Our aim was to locate the strain along [110] under uniaxial stress at which ZrNbO4 (P4/mmm) has a volume per atom of 11.155 Å³, allowing a deviation of 0.010 Å³, and we did this through a series of MACE-MPA-0 calculations in MACE 0.3.16. Only the settings 0, +1.2, +2.4 and +3.6 % were available for runs, and no values between them have been computed.

The search opened with a run at +3.6 %, which gave 11.227 Å³. The value obtained so far was too high, and since stretching a crystal usually gives it more volume, the search moved to +1.2 %, which gave 11.070 Å³. From a linear estimate based on the last two runs we expected the target at about +2.5 %, so we ran at +2.4 %, the closest setting available, and obtained 11.148 Å³. This lies within the tolerance, so the search ended here after three runs.